We look for a crystal among 11 crystals of three elements whose formation energy is -1.7473 eV/atom, within 0.0600 eV/atom. The formation energy is calculated with r2SCAN, using VASP 6.6.1, for one candidate after the other.

The table below collects the mean nearest-neighbour distance of the candidates, taken from earlier calculations.

\begin{tabular}{lr}
\hline
candidate & mean nearest-neighbour distance (Å) \\
\hline
Ag2ClF (P4/mmm) & 2.5428 \\
LiInSe2 (I4/mcm) & 2.7655 \\
ZrTaN2 (Pmma) & 2.2419 \\
ScCuS2 (R-3m) & 2.2362 \\
Al3InSb4 (Pmm2) & 2.7169 \\
Ba3SrS6 (Imm2) & 2.6756 \\
In2CdSe4 (I-4) & 2.6159 \\
Li7NbO6 (R3) & 1.9122 \\
MgScAu6 (P-6m2) & 2.9003 \\
TaNb4As5 (C2/m) & 2.6224 \\
Hf2InC (P6\_3/mmc) & 2.4807 \\
\hline
\end{tabular}

Earlier results for crystals of three elements show that those with a larger mean nearest-neighbour distance mostly have a higher formation energy. We use this to guide the choice of the next candidate.

A first calculation for In2CdSe4 gives -0.7332 eV/atom. Since the result is above the target, we look for a smaller mean nearest-neighbour distance. ScCuS2, at 2.2362 Å, gives -1.4125 eV/atom. That is too high. Moving to a smaller mean nearest-neighbour distance, we take Li7NbO6, whose mean nearest-neighbour distance is 1.9122 Å. Its result is -2.3872 eV/atom. The search ends without finding the crystal. As the rule guiding the search and the results so far suggest, its mean nearest-neighbour distance should be between 1.9122 Å and 2.2362 Å. No candidate that has not yet been tried lies in this interval. Of the crystals computed, ScCuS2 gave the closest value, -1.4125 eV/atom.